We searched for the share of Si replaced by Bi that brought the distance to the site's neighbours of NiSi2 (fluorite) to 2.548 Å, within 0.010 Å, using PET-OMAD-S calculations in UPET. The available settings were 0, 6.25, 12.5 and 25 %, and no runs were made at other values.

The search began with a run at 12.5 % and a result of 2.566 Å.

This came out too high, but one run alone did not show the direction, so a second run followed at 6.25 %, giving 2.515 Å. No setting met the requirement. The neighbouring settings 6.25 % and 12.5 % gave results on either side of 2.548 Å, and both were outside the tolerance. 12.5 % came closest, at 2.566 Å, and linear interpolation placed the target at roughly 10.3 %.